Which of 9 crystals of four elements reaches a mean nearest-neighbour distance of 2.498 Å? A deviation of up to 0.020 Å is accepted. The candidates are calculated one after the other, using PET-MAD-S 1.6 in UPET. The candidates and their known mean atomic masses are as follows.

| candidate | structure | mean atomic mass (u) |
|---|---|---|
| Cs2ScInI6 | Fm-3m | 118.70 |
| Rb2Pb2H5Br | P4/mmm | 67.03 |
| Nb4SiCN2 | I4/mmm | 54.97 |
| K3ScCl4F2 | I4/mmm | 34.20 |
| AlAuPt2F12 | P-1 | 52.63 |
| GaIn5AsP5 | Pmm2 | 72.80 |
| KHfPBr2 | P-6m2 | 81.67 |
| Mg6TeSeS4 | P3m1 | 40.05 |
| Mg2Zn4Se3S3 | P3m1 | 53.60 |

Earlier results for crystals of four elements show a trend. Those with a higher mean atomic mass mostly have a larger mean nearest-neighbour distance. This guides the choice of candidates.

The first calculation is for K3ScCl4F2. The result is 2.449 Å. The result falls short. The search moves to a higher mean atomic mass. The candidate is Mg6TeSeS4, at 40.05 u. The result is 2.486 Å. The tolerance is met. This crystal is the result of the search.